Using PBEsol in VASP 6.6.1, we searched for the biaxial strain in the (010) plane giving an effective electron mass of 1.042 mₑ for ZrHf2Si3N8 (P1), to within 0.002 mₑ. Only the settings -2, -1, 0 and +2 % were accessible to the calculations.

The first run, at 0 %, gave 1.047 mₑ.

Too high, with no direction known from one run: the next run was at +2 % and gave 1.042 mₑ.

It was within the tolerance, so the search stopped there.